# Search among crystals that contain ruthenium for a crystal with a prescribed volume per atom

The aim was to identify, among 11 crystals that contain ruthenium, a crystal whose volume per atom equals 15.49 Å³ to within 0.30 Å³. Calculations at the MACE-MPA-0 level were run with MACE for one candidate at a time. The table below gives the previously known mean atomic mass of each candidate.

| candidate | mean atomic mass (u) |
|---|---|
| NiPtRu2Si3Ge (Pm) | 77 |
| IrRuO4 (I4_1md) | 60 |
| TaCo5CuRu (Pmm2) | 80 |
| SrCaRu2O6 (P4/nbm) | 43 |
| Co2NiRuSi8 (P2/m) | 42 |
| IrRu (CsCl type) | 147 |
| TiAl2Ru3 (P-3m1) | 68 |
| RuGe (CsCl type) | 87 |
| La2Al8Ru (P4/mmm) | 54 |
| Ba3CaRu2Se9 (P-3m1) | 91 |
| Sr2TiRuO6 (P4/mmm) | 42 |

The selection is guided by earlier results for crystals that contain ruthenium, in which a higher mean atomic mass mostly went with a larger volume per atom.

For TaCo5CuRu, calculated first, the result was 12.20 Å³. The value falls short of the target. Accordingly, Ba3CaRu2Se9, whose mean atomic mass is higher at 91 u, was calculated next and yielded 27.62 Å³. A result above the target was obtained, so RuGe was selected, having a lower mean atomic mass of 87 u. The calculation gave 13.84 Å³. The search was stopped after three runs. As follows from the results collected and the rule applied, the wanted crystal should have a mean atomic mass between 87 u and 91 u. No candidate in this interval remains to be tried. Of the values obtained, 13.84 Å³ for RuGe came closest to 15.49 Å³.